The question here is at which biaxial strain in the (100) plane the mean nearest-neighbour distance of SiSn3O8 (Cmmm) reaches 1.9298 Å, within 0.0008 Å. Calculations with MACE-MPA-0 in MACE are used to answer it. Within this work, runs are possible at 0, +1, +2 and +3 % and at no other settings.

With +3 % as the first setting, the result is 1.9392 Å.

It is known that stretching a crystal usually moves its atoms apart. With the present value too high, the next run therefore uses +2 %, which yields 1.9348 Å.

The last two runs, joined by a straight line, place the target at about +0.9 %. At +1 %, the nearest setting to that, the result is 1.9301 Å.

With this value inside the tolerance, the search is complete after three runs.